Selecting from crystals of three elements by band gap

The aim is to find which of 8 crystals of three elements has a band gap of 3.418 eV, within 0.080 eV. The band gap is calculated for one candidate at a time with mBJ in VASP 6.6.1. All structures had previously been relaxed with HSE06. For each candidate, the mean atomic mass is available in advance:

```
candidate                  mean atomic mass (u)
CaSn2O5 (C2/c)                             44.7
AlAuS2 (I-42d)                             72.0
SnSeS (I2_12_12_1)                         76.6
SrZrO3 (I4/mcm)                            45.4
Ba2SnO4 (I4/mmm)                           65.3
LaAlO3 (cubic perovskite)                  42.8
SrSnO3 (Imma)                              50.9
Na3PSe4 (I-43m)                            52.0
```

The candidates are crystals of three elements. For such crystals of three elements, earlier results link a higher mean atomic mass with a smaller band gap in most cases. The choice relies on this link. The search starts with SrZrO3, which gives 4.640 eV. Since the value is above the target, a crystal with a higher mean atomic mass is chosen next. This is Na3PSe4 (52.0 u), which gives 2.140 eV. Joining the two most recent results by a straight line indicates a mean atomic mass of about 48.6 u. Among those left, SrSnO3 (50.9 u) lies nearest and gives 3.452 eV. The value falls inside the tolerance. This is the crystal the search was for.